Screening crystals that contain antimony for a target Debye temperature

The aim is to find which of 10 crystals that contain antimony has a Debye temperature of 266 K, within 20 K. The Debye temperature is calculated with GFN1-xTB in tblite 0.8.0, one candidate at a time. The mean nearest-neighbour distance of each candidate is already known from earlier calculations and is listed in the table below.

| candidate | structure | mean nearest-neighbour distance (Å) |
|---|---|---|
| Al2Ga2SbAsP2 | P-4 | 2.42 |
| B5SbAs2P2 | Imm2 | 2.03 |
| Al7SbAs2P4 | Cm | 2.39 |
| Ga5SbAs3P | R3m | 2.49 |
| Al4SbAsP2 | I-4 | 2.39 |
| Ga10SbAsP8 | Pm | 2.45 |
| B5SbAs2P2 | I-4m2 | 2.03 |
| Ga4SbAs3 | Pmm2 | 2.52 |
| Al2Ga2SbAs2P | P2 | 2.43 |
| Al6SbAs4P | Cm | 2.40 |

Among crystals that contain antimony, a larger mean nearest-neighbour distance has mostly gone together with a lower Debye temperature in earlier results, and the search uses this as a guide.

For Al2Ga2SbAsP2, the first candidate, the result is 322 K. To bring the value down toward the target, we move to a larger mean nearest-neighbour distance with Ga10SbAsP8, whose mean nearest-neighbour distance is 2.45 Å. Its result is 343 K. The calculation for Ga10SbAsP8 did not follow the rule of thumb, as its result lies further from the target. The mean nearest-neighbour distance is thus only a rough guide, and the search proceeds. As the result exceeds the target, we turn to a crystal with a larger mean nearest-neighbour distance, namely Ga4SbAs3 (2.52 Å), which yields 259 K. This is the crystal the search was looking for, so no further candidates need to be checked.